## How the thickness of a hydrogen-capped film with (110) faces was adjusted to set the minimum direct gap of SnC (zinc blende)

Our goal was a minimum direct gap of 2.2 eV, within 0.1 eV, for SnC (zinc blende). The question was which thickness of a hydrogen-capped film with (110) faces gave this, and we found out by calculation with LDA in VASP. The structures used here came from an earlier relaxation with PBEsol. We could only run calculations at 3.6, 5.3, 7.1 and 8.9 Å, so we limited the search to these settings.

At 5.3 Å, the first calculation gave 2.5 eV.

We were above the target and did not yet know the direction, so we tested 7.1 Å. The result was 2.2 eV.

This was within the tolerance, so the search stopped here.